**Finding the strain along [010] under uniaxial stress that gives Co2NiRh (Pmm2) a chosen transverse strain**

At what strain along [010] under uniaxial stress does the transverse strain of Co2NiRh (Pmm2) come to 0.25 %, within 0.05 %? I answered this with PET-OMat-S calculations in UPET 0.3.1. The calculations were limited to the settings -2.4, -1.2, +1.2 and +2.4 %. Any answer therefore refers to one of these values rather than to a point in between.

I started at +1.2 %, which gives -0.23 %.

It is known that a crystal that is stretched in one direction usually shrinks across it. As the result up to this point was too low, this pointed towards -1.2 %, which gave 0.25 %.

This is within the tolerance: -1.2 % gives 0.25 %, so two runs were enough to reach 0.25 %.